It is to be found which of 12 crystals of space group I-4 reaches an isotopically pure lattice thermal conductivity at 300 K of 60 W/(m K) to within 3 W/(m K). For this, PET-OMAD-S calculations in UPET 0.3.1 are run on one candidate at a time. For each candidate, the transverse speed of sound has been determined in earlier calculations. These values are collected in the table below.

```json
[
  {"candidate": "ZnAg2GeTe4", "transverse speed of sound (km/s)": 1.65},
  {"candidate": "BPSe4", "transverse speed of sound (km/s)": 1.96},
  {"candidate": "Si9C", "transverse speed of sound (km/s)": 5.10},
  {"candidate": "BNO4", "transverse speed of sound (km/s)": 5.90},
  {"candidate": "BPS4", "transverse speed of sound (km/s)": 3.52},
  {"candidate": "GaInB2N4", "transverse speed of sound (km/s)": 4.83},
  {"candidate": "MgGa2GeN4", "transverse speed of sound (km/s)": 4.19},
  {"candidate": "Si9Ge", "transverse speed of sound (km/s)": 4.31},
  {"candidate": "BPO4", "transverse speed of sound (km/s)": 4.68},
  {"candidate": "MgAl2GeN4", "transverse speed of sound (km/s)": 5.05},
  {"candidate": "Si9Sn", "transverse speed of sound (km/s)": 3.89},
  {"candidate": "BAsO4", "transverse speed of sound (km/s)": 3.51}
]
```

The selection is guided by a trend seen in earlier results for crystals of space group I-4: where the transverse speed of sound is higher, the isotopically pure lattice thermal conductivity at 300 K is mostly higher as well.

A first calculation was made for GaInB2N4, giving 33 W/(m K). The value is too low. The search moves to a higher transverse speed of sound. For BNO4, with 5.90 km/s, the result is 76 W/(m K). From a straight line through the last two points, the target is expected at a transverse speed of sound of about 5.50 km/s. The run was made for Si9C, whose transverse speed of sound of 5.10 km/s is closest, giving 60 W/(m K). With this result, the crystal sought is identified, and the search is stopped.